We want to find the biaxial strain in the (0001) plane at which ScZnAlO4 (R3m) has a volume per atom of 11.03 Å³, give or take 0.02 Å³. To get there we run r2SCAN calculations in the unnamed code. The list of possible settings is short: -1, 0, +1 and +2 %. Nothing outside that list can be run.

We begin at 0 %, which gives 10.78 Å³. The value so far is too low. We know that stretching a crystal usually gives it more volume, so the next setting should be on the side this points to. That is +2 %, and it gives 11.02 Å³. This is close enough to 11.03 Å³, and we can stop after two runs.